### Finding the strain along [100] under uniaxial stress at which ZrHfO4 (Cmmm) reaches a given minimum direct gap

For ZrHfO4 (Cmmm), the strain along [100] under uniaxial stress is sought at which the minimum direct gap comes to 3.62 eV within 0.01 eV. The runs use PBE in GPAW. Structural relaxation preceded these calculations and used PBEsol. Calculations are available only at the following settings: 0, +1, +2 and +3 %.

At 0 %, the first run yields 3.70 eV. Because the first setting lay at the limit of the range and the value came out too high, only one side is left to search. The run at +2 % gives 3.58 eV. Drawing a straight line through the last two results puts the target near +1.3 %. At +1 %, the nearest setting, the value is 3.64 eV. The search ends without a setting that meets the target. The settings +1 % and +2 % are adjacent, and their results enclose 3.62 eV, yet both lie outside the tolerance. Of the two, +1 % comes closest with 3.64 eV. Interpolating linearly gives about +1.3 %.

The table lists each of these runs in sequence.

```
strain (%)	minimum direct gap (eV)
0	3.70
2	3.58
1	3.64
```